# The work function across films with (101) faces and the search for a target value

We search 11 films with (101) faces for one with a work function of 3.01 eV to within 0.06 eV. Candidates are calculated one after another using PBEsol in the unnamed plane-wave code.

Earlier calculations provide the mean nearest-neighbour distance for every candidate. These values are collected below.

| candidate | crystal structure | film | mean nearest-neighbour distance (Å) |
|---|---|---|---|
| Al5CoRu4(101) | P4/mmm | 11.6 Å | 2.493 |
| Th3Ge2(101) | P4/mbm | 3.6 Å | 2.897 |
| La2CdPd2(101) | P4/mbm | 3.5 Å | 2.738 |
| YScSb(101) | – | 7 Å, Y at the surface | 2.962 |
| BaMn2P2(101) | – | 11 Å, P at the surface | 2.421 |
| Ta3V13Pt2(101) | – | 11 Å, Ta at the surface | 2.521 |
| BaCr2As2(101) | I4/mmm | 11.4 Å | 2.565 |
| NiRuSi3Ge(101) | – | 13 Å, Ge at the surface | 2.314 |
| Zr2Fe(101) | I4/mcm | 10.4 Å | 2.537 |
| Cu2Ag3(101) | P4/nmm | 11.2 Å | 2.619 |
| V8Au(101) | I4/mmm | 8.7 Å | 2.415 |

Earlier results for films with (101) faces show that those with a larger mean nearest-neighbour distance mostly have a smaller work function. This tendency guides the choice among the candidates.

A first calculation for Al5CoRu4(101) yields 4.02 eV.

Since the result is too high, the next candidate should have a larger mean nearest-neighbour distance. We choose Th3Ge2(101), with 2.897 Å, and obtain 3.55 eV.

This is too high, so a crystal with a larger mean nearest-neighbour distance comes next: YScSb(101), whose mean nearest-neighbour distance is 2.962 Å. It gives 3.01 eV.

This crystal is therefore the one that was sought, and the search ends after three runs.